The task is to find, among 11 crystals with the half-Heusler structure, a crystal whose electronic permittivity is 17.932 within 0.600. I run r2SCAN in the unnamed code for one candidate after another. Here is the minimum direct gap of each candidate, as known from previous calculations.

| candidate | minimum direct gap (eV) |
|---|---|
| RbNaSe | 2.40 |
| RbLiSe | 2.60 |
| TiCoSb | 1.93 |
| CsNaSe | 2.35 |
| HfPtSi | 2.47 |
| HfRhSb | 1.94 |
| TiPtSn | 1.67 |
| HfPtSn | 2.18 |
| ZrPtSn | 1.89 |
| VCoSi | 1.38 |
| TaIrGe | 1.99 |

In earlier results for crystals with the half-Heusler structure, the minimum direct gap and the electronic permittivity mostly move in opposite directions: a larger minimum direct gap usually means a lower electronic permittivity. I let this guide the search.

I begin the search with HfPtSi and obtain 14.034. Too low. The next candidate should have a smaller minimum direct gap, so I pick HfPtSn (2.18 eV), which gives 14.747. The result is below the target. I therefore choose TaIrGe, with a smaller minimum direct gap of 1.99 eV, and get 16.467. A straight line through the last two results puts the target at a minimum direct gap of about 1.83 eV. Of the candidates left, ZrPtSn comes nearest (1.89 eV), and it gives 15.593. This does not follow the rule of thumb: the result for ZrPtSn is further from the target. So minimum direct gap is not everything, and the search goes on. Since the value is too low, I move to TiPtSn, whose minimum direct gap is smaller at 1.67 eV. The result is 18.254. With this result I have found the crystal I was looking for.